The aim is to find, among 15 films with (10-10) faces, one with a surface energy of 2.404 J/m² (tolerance 0.100 J/m²). Each candidate is calculated in turn with PET-OMat-S in UPET.

The table lists the mean nearest-neighbour distance for each candidate, from previous calculations.

\begin{tabular}{lrrr}
\hline
candidate & crystal structure & film & mean nearest-neighbour distance (Å) \\
\hline
SrAs(10-10) & P-62m & 21.4 Å & 2.855 \\
NiTe2(10-10) & CdI2 type & 9.9 Å & 2.537 \\
CuAuSb2(10-10) & P-3m1 & 7.4 Å & 2.659 \\
TiNbAlC(10-10) & P-3m1 & 5.3 Å & 2.261 \\
Sc2AlN3(10-10) & P-3m1 & 8.0 Å & 2.014 \\
ZrHf2CN2(10-10) & P-3m1 & 5.6 Å & 2.081 \\
NiSe(10-10) & NiAs type & 15.8 Å & 2.471 \\
TiCrSb2(10-10) & P-3m1 & 14.0 Å & 2.734 \\
Hf3As2S3(10-10) & P-62m & 18.6 Å & 2.519 \\
Ta2NbC3(10-10) & P-3m1 & 5.5 Å & 2.058 \\
TaVC2(10-10) & R-3m & 5.3 Å & 1.979 \\
In3Ag2(10-10) & P-3m1 & 8.3 Å & 2.871 \\
TiWGe(10-10) & P-62m & 12.1 Å & 2.578 \\
Ni2Ge(10-10) & P6\_3/mmc & 13.8 Å & 2.380 \\
CoNi(10-10) & R-3m & 3.5 Å & 2.388 \\
\hline
\end{tabular}

Among films with (10-10) faces, a larger mean nearest-neighbour distance has mostly gone with a lower surface energy in earlier results, so the search uses that.

The first run, for TaVC2(10-10), gives 3.016 J/m². Too high. Moving to a larger mean nearest-neighbour distance, I ran ZrHf2CN2(10-10) (mean nearest-neighbour distance 2.081 Å) and got 2.554 J/m². Too high, so next a crystal with a larger mean nearest-neighbour distance: TiNbAlC(10-10) (2.261 Å), which gives 2.425 J/m². This crystal meets the target within the tolerance. Total: three runs.